## Finding the right strain along [001] under uniaxial stress for a chosen maximum zone-centre phonon frequency without LO shift in HfTiO4 (I-4m2)

At which strain along [001] under uniaxial stress does the maximum zone-centre phonon frequency without LO shift of HfTiO4 (I-4m2) reach 689.1 cm⁻¹, to within 0.5 cm⁻¹? Calculations with PBEsol in VASP can answer that. The search is confined to -1, 0, +1 and +2 %, as these are the only settings at which runs can be made.

The first run, at +1 %, gives 685.9 cm⁻¹.

Since the result falls short and one run cannot tell the direction, another run at 0 % is made. The result is 682.7 cm⁻¹.

A linear estimate puts the target at about +2.0 %. With +2 % as the closest available setting, the calculation returns 688.8 cm⁻¹.

This lands close enough to the target of 689.1 cm⁻¹, and the search stops there.